Finding the strain along [001] under uniaxial stress that gives ScTa2AlO8 (P2) a chosen density

The aim here is to find the strain along [001] under uniaxial stress at which the density of ScTa2AlO8 (P2) reaches 6.885 g/cm³, to within 0.004 g/cm³. This was done with calculations using SevenNet-l3i5 in SevenNet. For this part of the report, the only settings that could be modelled were 0, +1, +2 and +3 %.

At 0 %, the first calculation gives 6.968 g/cm³. It is known that stretching a crystal usually lowers its density. As the result up to this point was too high, this pointed towards +2 %, which gave 6.913 g/cm³. A straight line through the last two runs reaches the target at about +3.0 %. The nearest available setting is +3 %, which gives 6.886 g/cm³. The result is within the tolerance of the target, so the search finished after three runs.